Among 11 crystals that contain cadmium, we look for a minimum direct gap of 2.953 eV, within 0.070 eV. Calculations with PBEsol+U in VASP 6.6.1 handle one candidate at a time.

Previous work has computed the mean nearest-neighbour distance for each candidate. The table collects these values.

```
candidate   structure  mean nearest-neighbour distance (Å)
Cd2GeO4         I-42d                                 1.90
ZnCd3Se2S2       P3m1                                 2.49
ZnCdW2O8           P2                                 1.89
MgCd3Se2S2       P3m1                                 2.55
Mg3Cd2O5       I4/mmm                                 2.16
CdS          wurtzite                                 2.53
CdCu2SnO4        C2/m                                 1.90
TiCdSb2S6          R3                                 2.48
ZnCdSeS           R3m                                 2.42
Ba3CdP2O       P4/mmm                                 2.55
Cd2HgSeS2        Imm2                                 2.55
```

For crystals that contain cadmium, the mean nearest-neighbour distance and the minimum direct gap tend to move in opposite directions. Earlier results show that a larger mean nearest-neighbour distance mostly means a smaller minimum direct gap. The search follows that hint. We start with CdCu2SnO4. The calculation gives 0.902 eV. The result falls short. We turn to a crystal with a smaller mean nearest-neighbour distance: ZnCdW2O8, at 1.89 Å. Its result is 2.990 eV. It lies within the tolerance, so this is the crystal that was sought. The search took two runs.